**Tuning the band gap of CsAu (CsCl type) by share of Cs replaced by Rb**

This search looks for the share of Cs replaced by Rb at which CsAu (CsCl type) has a band gap of 0.80 eV, within 0.04 eV. Each run uses r2SCAN in GPAW 26.7.0. Runs are available only at 0, 25, 50, 75 and 100 %.

Starting at 50 %, the calculation gives 0.60 eV. This is too low. One run does not show which way to go, so a second run is made at 75 %. It gives 0.55 eV. The value moved away from the target. So the next run is at 0 %, in the other direction. It gives 1.27 eV. The results at 0 % and 50 % bracket the target. So 25 %, which lies between them, is next. It gives 0.79 eV. The target of 0.80 eV is reached within the tolerance. The search ends here after four runs.